Our task is to find, among 9 crystals that contain germanium, a crystal with a volume per atom of 27.177 Å³, within 0.500 Å³. Each candidate is calculated in turn with rev-vdW-DF2, using VASP. The mean atomic mass of each candidate is known beforehand and is listed below.

| candidate | mean atomic mass (u) |
|---|---|
| Zr3Si3Ge2C4 (P3m1) | 45.94 |
| BeGeTeC (R3m) | 55.31 |
| GeTe (NiAs type) | 100.11 |
| GeP (P-3m1) | 51.80 |
| GePb (R-3m) | 139.91 |
| GeSb4Te4 (P-3m1) | 118.90 |
| Ge4SnTe2S3 (R3m) | 76.06 |
| ZnGe2Sn3O6 (P4mm) | 55.23 |
| GeBi2Te2Se2 (R3m) | 129.10 |

Within crystals that contain germanium, earlier results show that a larger volume per atom is mostly found together with a higher mean atomic mass, and we let this guide the choice.

The first candidate is Zr3Si3Ge2C4, and the calculation gives a volume per atom of 15.903 Å³. Since the value is too low, the search turns to a higher mean atomic mass, choosing GeSb4Te4 (118.90 u). It gives 31.066 Å³. A linear estimate from the last two results places the target near a mean atomic mass of 100.19 u. Among those left, GeTe comes closest with 100.11 u, and the calculation gives 27.469 Å³. This crystal thus meets the target of 27.177 Å³ within the tolerance, and the search is complete after three runs.